Search for the pressure that brings the lattice parameter b of H2SeO3 (P1) to 5.03 Å, within 0.01 Å, using rev-vdW-DF2 calculations in VASP. Calculations are limited to the settings 0, 2, 4 and 6 GPa.

The first calculation, at 0 GPa, comes out at 5.09 Å.
The result is too high, and pressure usually shortens the lattice parameters. Moved to 2 GPa accordingly, which gives 5.07 Å.
The last two runs, joined by a straight line, meet the target at roughly 6.0 GPa. Using 6 GPa, the nearest available, gives 5.03 Å.
This is close enough to 5.03 Å, so the search ends here, after three runs.

For reference, the full list of runs, in the sequence they were done:

| pressure (GPa) | b (Å) |
|---|---|
| 0 | 5.09 |
| 2 | 5.07 |
| 6 | 5.03 |